## On the choice of biaxial strain in the (001) plane that gives AlAg2BS4 (I-4) a desired volume per atom

We ask what biaxial strain in the (001) plane brings the volume per atom of AlAg2BS4 (I-4) to 19.19 Å³, allowing a deviation of 0.02 Å³. The answer is sought through calculations with MACE-MPA-0 in MACE. Runs are possible at no settings other than -1.5, -0.75, 0, +0.75 and +1.5 %, so the question can be answered only to within the spacing of this set.

The first run, at 0 %, gives 19.02 Å³.

It is known that stretching a crystal usually gives it more volume. With the current value too low, this fixes the side on which the search must continue, and the run with +0.75 % returned 19.11 Å³.

Taking the last two results as lying on a straight line gives an estimate of about +1.42 % for the target. The closest setting available is +1.5 %, where the calculation gives 19.19 Å³.

With this value inside the tolerance, the search comes to an end.

All of these calculations are gathered in the table that follows, in the order in which they were performed.

| strain (%) | volume per atom (Å³) |
|---|---|
| 0 | 19.02 |
| 0.75 | 19.11 |
| 1.5 | 19.19 |